We want to find the strain along [001] under uniaxial stress at which Ga2Au (antifluorite) has a volume per atom of 18.885 Å³, to within 0.007 Å³, using PBEsol calculations in Quantum ESPRESSO. Calculations are available only at the following settings: -1.5, 0, +1.5 and +3 %.

We begin at 0 % and obtain 18.791 Å³.

With the result too low, we can rely on a simple physical fact: stretching a crystal usually gives it more volume. The setting that this suggests next is +1.5 %, and it gives 18.838 Å³.

A linear estimate from the last two points puts the target near +3.0 %, so we run at +3 %, the closest setting, and obtain 18.881 Å³.

With that, the target is met within the tolerance, and the search ends.

The following table gathers the runs described in this section, arranged in the order in which they were performed.

```
strain (%)  volume per atom (Å³)
0                         18.791
1.5                       18.838
3                         18.881
```